Goal: find the strain along [0001] under uniaxial stress at which Al2GaInN4 (P3m1) has a density of 4.95 g/cm³, within 0.01 g/cm³. We use PBE calculations in VASP 6.6.1. Values are available at 0, +1, +2 and +3 %. Other settings have no entries.

The first run, at +1 %, gives 4.98 g/cm³. So far the result is too high. We know that stretching a crystal usually lowers its density. This points to +3 %, which gives 4.92 g/cm³. A linear estimate places the target at about +2.0 %. So the next run is at +2 %, which gives 4.95 g/cm³. That is within the tolerance. In total the search took three runs.